The search covers 10 crystals of space group Fm-3m that contain oxygen, and ends when a candidate with an effective electron mass of 0.263 mₑ, within 0.020 mₑ, is found. Each revTPSS calculation is done in VASP 6.6.1. The candidates and their minimum direct gap, taken from earlier calculations, are shown below.

| candidate | minimum direct gap (eV) |
|---|---|
| SrCaSn2O6 | 1.617 |
| CaMoPb2O6 | 1.766 |
| Rb2TaNbO6 | 1.750 |
| Ca2NbAlO6 | 2.871 |
| Li2NbBiO6 | 0.957 |
| Mg2NbAlO6 | 1.596 |
| Sr2CdWO6 | 3.031 |
| Cs2TaNbO6 | 1.609 |
| Na2TaNbO6 | 1.972 |
| Ba2ZrPbO6 | 2.350 |

The choice is guided by earlier results for crystals of space group Fm-3m that contain oxygen: in these, the effective electron mass is mostly larger where the minimum direct gap is larger. The search starts with Sr2CdWO6, which gives 2.021 mₑ. Since this lies above the target, the next candidate is Li2NbBiO6, with a smaller minimum direct gap of 0.957 eV. It gives 0.260 mₑ. This is the crystal being sought, so the search ends here.